We want the lattice parameter a of CaMoO3 (cubic perovskite) to come to 3.84 Å, within 0.01 Å, and ask which pressure achieves this. The answer comes from PET-OMAD-S calculations in UPET 0.3.1. We can carry out runs at 0, 3, 6 and 12 GPa and at no other settings.

We begin at 0 GPa and obtain 3.92 Å. So far the value is too high. Physics gives a clear hint here: pressure usually shortens the lattice parameters. Following that hint, we move to 3 GPa and obtain 3.90 Å.

A linear estimate from the last two runs puts the target near 12.0 GPa. The nearest setting we can use is 12 GPa, and it gives 3.84 Å. This meets the tolerance, and no further runs are needed.